The lattice parameter a of AuSbS2 (P3m1) depends on the pressure. The setting at which it reaches 4.441 Å, within 0.002 Å, is located here by calculations with PBEsol in VASP. Only the settings 0, 0.5, 1 and 2 GPa are accessible to calculation.

The initial run is made at 0 GPa. It gives 4.458 Å.

At this stage the result is too high. It is known that pressure usually shortens the lattice parameters, and the search therefore moves to 0.5 GPa, where the value is 4.446 Å.

The previous step was in the correct direction but insufficient. Continuing to 1 GPa gives 4.435 Å.

Between the adjacent settings 0.5 GPa and 1 GPa the result passes the target of 4.441 Å, yet neither falls within the tolerance. Interpolating linearly gives about 0.73 GPa as the point where the target would be reached. Of the two, 0.5 GPa comes closest, at 4.446 Å.